Among 9 crystals with the Heusler structure, a crystal is sought with a net spin moment per atom of 0.485 μB, within a tolerance of 0.030 μB. The net spin moment per atom of each candidate is calculated in turn with PW91, using GPAW 26.7.0.

The density of states near the Fermi level of each candidate is known from earlier calculations and is listed below.

| candidate | DOS within 0.2 eV of the Fermi level (states/eV per atom) |
|---|---|
| MnInCu2 | 0.36 |
| MnNi2Ge | 0.68 |
| Mg2MnIn | 0.65 |
| MnInNi2 | 0.68 |
| NbMnRu2 | 0.74 |
| MnRh2Sn | 0.50 |
| NbMn2Al | 0.77 |
| TiAl2Co | 1.01 |
| Mn2AlW | 0.79 |

Previous results for crystals with the Heusler structure indicate that the net spin moment per atom is mostly smaller where the density of states near the Fermi level is higher. This relation informs the selection.

The search begins with MnNi2Ge, whose net spin moment per atom is calculated to be 0.967 μB. Since the value exceeds the target, the next candidate should have a higher density of states near the Fermi level. The choice falls on Mn2AlW (0.79 states/eV per atom), which gives 0.219 μB. On a linear estimate, the target should be met at a density of states near the Fermi level near 0.75 states/eV per atom. NbMnRu2, with a density of states near the Fermi level of 0.74 states/eV per atom, is the nearest of the remaining crystals and gives 1.023 μB. Drawing a straight line through the two most recent results, the target corresponds to a density of states near the Fermi level of approximately 0.77 states/eV per atom. The closest remaining candidate is NbMn2Al, at 0.77 states/eV per atom, which gives 0.496 μB. This crystal is therefore the one sought, and the search ends.